# Screening crystals of space group Cmmm that contain nitrogen for a target Young's modulus

The aim is to find, among 9 crystals of space group Cmmm that contain nitrogen, one with a Young's modulus of 293.87 GPa, to within 4.00 GPa. The Young's modulus is calculated with PBEsol in Quantum ESPRESSO, one candidate at a time.

The volume per atom of each candidate, from earlier calculations, is listed below.

```
candidate	volume per atom (Å³)
ScAlIn2N4	11.22
Sc3AlN4	10.49
Sc3InN4	11.51
YAlIn2N4	11.88
YSc2InN4	12.33
Sc2AlInN4	10.82
YAl3N4	9.93
Y3InN4	13.92
Y3GaN4	13.33
```

Among crystals of space group Cmmm that contain nitrogen, a larger volume per atom has mostly gone with a lower Young's modulus in earlier results. The choice follows this.

The search starts with Y3GaN4, which gives 230.22 GPa. Below target. Next is Sc3InN4, whose volume per atom is smaller, at 11.51 Å³. It returns 336.20 GPa. A straight line through the last two results puts the target at a volume per atom of about 12.24 Å³. Of those left, YSc2InN4 comes nearest (12.33 Å³) and gives 295.73 GPa. This crystal is the one sought, and the search ends.